Our question is simple to state: what share of La replaced by Y brings the lattice parameter a of La2TaNbO8 (C2) to 7.16 Å, to within 0.01 Å? Calculations with r2SCAN in VASP will tell us. Runs are available at 0, 25, 50, 75 and 100 % and at no other settings.

Our starting point is 0 %, which gives 7.28 Å. The value from the first run, made at the end of the range, is too high. The remaining settings all lie on one side, so 25 % comes next. It yields 7.24 Å. A linear estimate from the last two runs points to about 75 %. The nearest setting available is 75 %, and there the result is 7.11 Å. The straight line through our last two points crosses the target near 56 %. Running at 50 %, the closest setting, gives 7.16 Å. This lies within the tolerance, so we are done.